The question addressed is which of 10 crystals that contain sulfur reaches a Debye temperature of 244.5 K, within 6.0 K. The Debye temperature is obtained candidate by candidate from PET-OMAD-S calculations in UPET.

Known values of the mean atomic mass are listed for each candidate in the table below.

| candidate | structure | mean atomic mass (u) |
|---|---|---|
| Mg2Hg2SeS3 | P3m1 | 78.12 |
| YTlS2 | R-3m | 89.35 |
| YVS4 | I4_1/amd | 44.68 |
| Sn4TeS3 | R-3m | 87.33 |
| Be4CdS5 | R3m | 30.88 |
| SiSn3S8 | R-3m | 53.39 |
| Cs2GeCS | P-6m2 | 76.50 |
| Pb3Te2S | P-3m1 | 151.48 |
| ZnCd2Hg2S5 | Cm | 85.17 |
| Cd2Hg3Se2S3 | R3m | 108.07 |

Earlier results for crystals that contain sulfur show that those with a higher mean atomic mass mostly have a lower Debye temperature. This guides the choice of candidates.

Pb3Te2S is calculated first. Its Debye temperature is 162.7 K. Since the result is too low, the search moves to a lower mean atomic mass. The candidate YTlS2, whose mean atomic mass is 89.35 u, gives 244.6 K. It is thus the crystal that was sought, and the search ends here.